In this part I wanted to find out which of 10 crystals that contain gallium has a formation energy of -0.63 eV/atom, within 0.02 eV/atom. I calculated the formation energy for one candidate at a time with r2SCAN+D4 in the unnamed plane-wave code. For each candidate, the mean nearest-neighbour distance is known from earlier calculations, as shown in the following table.

```
candidate          mean nearest-neighbour distance (Å)
AlGa2AsP2 (P3m1)                                2.3718
Ga2TeS2 (I4_1md)                                2.3417
Al5Ga3Sb4As4 (Cm)                               2.5161
Ga4Se3S (P3m1)                                  2.4203
Li2Ga2Se3S (P3m1)                               2.4395
Ga2Au2Se3S (P3m1)                               2.4786
Al2GaSbAs2 (P3m1)                               2.4815
GaIn2N3 (P3m1)                                  2.0417
AlGaS3 (R3c)                                    2.3667
GaIn2Sb2As (P3m1)                               2.6512
```

Earlier results for crystals that contain gallium show that those with a larger mean nearest-neighbour distance mostly have a higher formation energy. I used this to guide my choice.

The search started with GaIn2Sb2As, whose formation energy turned out to be -0.24 eV/atom. Because the result was too high, I looked for a smaller mean nearest-neighbour distance and chose Li2Ga2Se3S at 2.4395 Å. I got -0.64 eV/atom. That meets the target of -0.63 eV/atom within the tolerance, so this is the crystal I wanted, found after two runs.